### The biaxial strain in the (110) plane at which ZrHfTiSiO8 (I-4m2) reaches a desired volume per atom

This search asks which biaxial strain in the (110) plane gives ZrHfTiSiO8 (I-4m2) a volume per atom of 12.03 Å³, to within 0.01 Å³. Each step is a PBE calculation in GPAW. Only the settings -1, 0, +1 and +2 % are available for calculation.

The first run, at 0 %, gives 11.83 Å³. The current value is too low. It is known that stretching a crystal usually gives it more volume, so the search shifts to +1 % and finds 11.93 Å³.

A straight line through the last two runs reaches the target at about +2.0 %. The nearest available setting is +2 %, and it gives 12.02 Å³. That meets the target of 12.03 Å³ within the tolerance, so no further runs are needed.